Crystals that contain cadmium: a search on formation energy

Which of 9 crystals that contain cadmium gives a formation energy of −0.76 eV/atom? We accept results within 0.05 eV/atom. Calculations use PBE in CP2K 2026.2, one candidate at a time. The table below shows the volume per atom for each candidate. These values come from earlier calculations.

| candidate | volume per atom (Å³) |
|---|---|
| YCd4SbS2O2 (P4/mmm) | 22.1 |
| ZnCd2HgTe4 (P3m1) | 35.0 |
| CdZnS2 (R3m) | 23.2 |
| Zn2Cd2TeS3 (Pm) | 25.4 |
| Cd5Se2S3 (R3m) | 27.8 |
| Ga2CdSe4 (I-4) | 27.2 |
| V2ZnCdO7 (C2) | 13.6 |
| Cd2WC2 (Imm2) | 19.3 |
| CdCuF3 (P2/m) | 17.7 |

Among crystals that contain cadmium, a larger volume per atom mostly goes with a higher formation energy. This comes from earlier results. It helps us pick the next candidate. For ZnCd2HgTe4, the first candidate, we get −0.36 eV/atom. The result is above the target. The next candidate should have a smaller volume per atom. We take Cd5Se2S3, whose volume per atom is 27.8 Å³, and get −0.68 eV/atom. A straight line through the last two points hits the target near a volume per atom of 26.0 Å³. The best remaining match is Zn2Cd2TeS3, at 25.4 Å³. Its result is −0.62 eV/atom. The rule of thumb fails for Zn2Cd2TeS3. Its result moved away from the target, so the volume per atom is not the whole story. Since the value is too high, we look for a smaller volume per atom. CdZnS2 has 23.2 Å³. It gives −0.74 eV/atom. This crystal meets the target of −0.76 eV/atom within the tolerance. We stop here, after four runs.